Target: volume per atom of 19.79 Å³ for Bi2TeO2 (I4/mmm), within 0.01 Å³. Setting to vary: strain along [110] under uniaxial stress. Calculations with PET-OMAD-S in UPET. The available settings are -0.5, 0, +0.5 and +1 %. Nothing in between can be run.

First calculation at +0.5 % gives 19.89 Å³.

So far the value is too high. We know that stretching a crystal usually gives it more volume. That points to 0 %, which gives 19.84 Å³.

From a straight line through the last two results: about −0.50 %. Nearest setting, −0.5 %, gives 19.79 Å³.

This meets the target of 19.79 Å³. Done after three runs.